Task: find which of 14 crystals that contain cadmium has a band gap of 3.3 eV, within 0.1 eV. Band gap calculated one candidate at a time with HSE06 in the unnamed plane-wave code. Before the runs, all structures had been relaxed with PBE.

Listed below: candidates and mean atomic mass (known beforehand).

```
candidate           mean atomic mass (u)
Cd6SnSe7 (I4/mmm)                     96
Mg2Cd4Se5S (P3m1)                     77
YCd4SbS4 (P4/mmm)                     79
Mg2ZnCdO4 (Amm2)                      36
RbKCd2O3 (R-3m)                       57
CdTe (P3_221)                        120
Mg3CdO4 (P2/m)                        31
ZnCdPbO4 (Pmma)                       64
Mg2Zn3CdO6 (C2)                       38
GaCd2CuS4 (I-42m)                     61
CrAlCdS4 (Imma)                       46
MgZn3Cd2O6 (C2)                       45
Zn2CdHgSe4 (Pm)                       95
Zn3CdTe2Se2 (Fmm2)                    90
```

Earlier results for crystals that contain cadmium show that a higher mean atomic mass mostly goes with a smaller band gap. This guides the choice of candidates here.

ZnCdPbO4 first. Result 1.1 eV. Below target, so lower mean atomic mass next: Mg2ZnCdO4, mean atomic mass 36 u, gives 3.0 eV. A line through the last two points gives mean atomic mass near 32 u. Mg3CdO4, at 31 u, is nearest. Result 3.3 eV. This is the crystal sought. Search closed.